We want to find the thickness of a film with (110) faces at which Si2N2O (Cmc2_1) has a band gap of 5.91 eV, give or take 0.02 eV. To do so, we run calculations with PBE0@PBE in GPAW. The crystal structures used here had been relaxed beforehand with a different method, PBEsol. It helps to keep in mind that the calculations cover just 4.7, 9.4, 14.1 and 18.8 Å, and nothing beyond these settings.

The first run, at 4.7 Å, gives 5.60 eV. The first run already used a setting at one end of the available range, and its result came out too low. That leaves only settings on one side to try, so the next run uses 14.1 Å. It gives 6.03 eV. The target is now enclosed by the results at 4.7 Å and 14.1 Å. The next step is 9.4 Å, between them, which yields 5.92 eV. The value now falls within the accepted range around the target, so the search is complete after three runs.